### The band gap of GaSe (R3m) and the number of layers needed to hit the target

I wanted to find the number of layers at which GaSe (R3m) has a band gap of 2.4 eV (tolerance 0.1 eV), so I ran GPAW 26.7.0 with r2SCAN at several settings. Before these calculations I had relaxed the crystal structures with rev-vdW-DF2. I can't choose the setting freely. The runs can be done at 1, 2, 3 and 4 layers and at no other values.

At 3 layers, the first result was 1.7 eV. That is too low, and from one run I couldn't tell which way to go, so I tried 4 layers next. It gave 1.6 eV.

The last step went the wrong way, so I tried 2 layers on the other side. It gave 1.9 eV. I was heading the right way but hadn't reached the target, so I tried 1 layer next. The result was 2.5 eV. Close enough to the target, so I stopped here.